# Which of the crystals that contain gallium reaches a target band gap

To identify which of 12 crystals that contain gallium has a band gap of 3.9 eV within 0.2 eV, we calculate the candidates one at a time with r2SCAN+rVV10 in VASP 6.6.1. We use crystal structures that were previously relaxed with LDA. We list the known mean atomic mass of all candidates below.

```
candidate	structure	mean atomic mass (u)
Y3AlGaIn3N8	Cm	51.2
AlGa3P4	Cm	45.0
ScAl2GaO6	R3	26.5
AlGa5AsP5	Cm	50.4
MnCrGa2	Heusler	61.6
Ga2Cd3SnO8	Cm	51.7
Sc2AlGaIn2N6	C2	41.7
GaIn3As4	P-43m	89.2
GaGeSbSe4	I-4m2	82.9
MgScGaO4	R3m	29.0
La2GaAg4Pb	R-3m	123.3
AlGa2InSb4	Ima2	96.0
```

Among crystals that contain gallium, a higher mean atomic mass mostly goes with a smaller band gap in earlier results. We use this trend to choose the next candidate.

We start with La2GaAg4Pb, whose band gap comes out at 0.0 eV.

Since the result is too low, the next candidate has a lower mean atomic mass. For MnCrGa2 (61.6 u), we obtain 0.0 eV.

The value falls short of the target, and we choose ScAl2GaO6, whose mean atomic mass is lower at 26.5 u. It gives 5.4 eV.

A linear estimate from the last two points suggests a mean atomic mass near 36.2 u. The closest remaining candidate is Sc2AlGaIn2N6, at 41.7 u, giving 2.7 eV.

The straight line through the last two results meets the target at a mean atomic mass of about 34.9 u, so MgScGaO4, with 29.0 u, comes next. It gives 4.0 eV.

This crystal meets the requirement, and no further candidates need checking.